The search covers 13 crystals that contain molybdenum. Goal: a volume per atom of 15.7 Å³, within 0.2 Å³. Each candidate is run separately with revTPSS in VASP. The mean atomic mass is already known for every candidate:

<table>
<tr><th>candidate</th><th>mean atomic mass (u)</th></tr>
<tr><td>WMo6C7 (P-6m2)</td><td>60</td></tr>
<tr><td>TaWMoP3 (P3m1)</td><td>92</td></tr>
<tr><td>MoC (zinc blende)</td><td>54</td></tr>
<tr><td>TaMo (CsCl type)</td><td>138</td></tr>
<tr><td>RuMo (CsCl type)</td><td>99</td></tr>
<tr><td>ZrMoN2 (P4/mmm)</td><td>54</td></tr>
<tr><td>WMoO6 (P4mm)</td><td>47</td></tr>
<tr><td>TaW4Mo3 (Cmmm)</td><td>151</td></tr>
<tr><td>WMo (Cmmm)</td><td>140</td></tr>
<tr><td>Al5Mo3 (P4/mmm)</td><td>53</td></tr>
<tr><td>HfTiMo2CN3 (P3m1)</td><td>59</td></tr>
<tr><td>MoB (Cmcm)</td><td>53</td></tr>
<tr><td>AlMo (Cmmm)</td><td>61</td></tr>
</table>

For crystals that contain molybdenum, a higher mean atomic mass has mostly come with a larger volume per atom in earlier results, and the choice uses this.

A first run on WMo6C7 returns a volume per atom of 10.3 Å³. The last result is below the target, so the search moves to a higher mean atomic mass. TaW4Mo3, with 151 u, gives 15.8 Å³. That matches 15.7 Å³ within the tolerance, so this is the crystal.